For Hf2TiSiO8 (I-4m2), I need the strain along [110] under uniaxial stress that brings the transverse strain to 0.4 %, within 0.1 %. The runs use optB88-vdW in CP2K. The available settings are -2.4, -1.2, +1.2 and +2.4 %, and nothing in between.

I begin with +1.2 % and get −0.4 %.

The value so far is too low. Since a crystal that is stretched in one direction usually shrinks across it, I moved to −1.2 %, which gave 0.4 %. This result is within the tolerance, so no further runs are needed.